This entry searches 12 crystals that contain gallium for a formation energy of −1.75 eV/atom, allowing a deviation of 0.04 eV/atom. Each candidate is calculated separately with r2SCAN in VASP. The mean atomic mass is already known for each candidate and is listed below:

<table>
<tr><th>candidate</th><th>structure</th><th>mean atomic mass (u)</th></tr>
<tr><td>Nb2GaC</td><td>P6_3/mmc</td><td>67</td></tr>
<tr><td>GaHO2</td><td>Pnnm</td><td>26</td></tr>
<tr><td>Al2Ga5InAs8</td><td>Cm</td><td>70</td></tr>
<tr><td>AlGa3Sb3As</td><td>Cm</td><td>85</td></tr>
<tr><td>Al3Ga5P4N4</td><td>P1</td><td>38</td></tr>
<tr><td>Ga2TeS</td><td>R-3m</td><td>75</td></tr>
<tr><td>GaInAs2</td><td>R-3m</td><td>84</td></tr>
<tr><td>GaIn3P4</td><td>R3m</td><td>67</td></tr>
<tr><td>AlGa2As3</td><td>P6_3mc</td><td>65</td></tr>
<tr><td>GaSbN2</td><td>R-3m</td><td>55</td></tr>
<tr><td>Mg4GaInAg2S8</td><td>Amm2</td><td>47</td></tr>
<tr><td>Al2Ga2InN5</td><td>R3m</td><td>38</td></tr>
</table>

The selection is guided by a trend found earlier for crystals that contain gallium: those with a higher mean atomic mass tend to have a higher formation energy.

GaInAs2 is calculated first and gives −0.09 eV/atom. A lower mean atomic mass is called for, as the last value was too high. For GaHO2, with a mean atomic mass of 26 u, the calculation gives −1.72 eV/atom. This crystal therefore meets the requirement, and the search ends.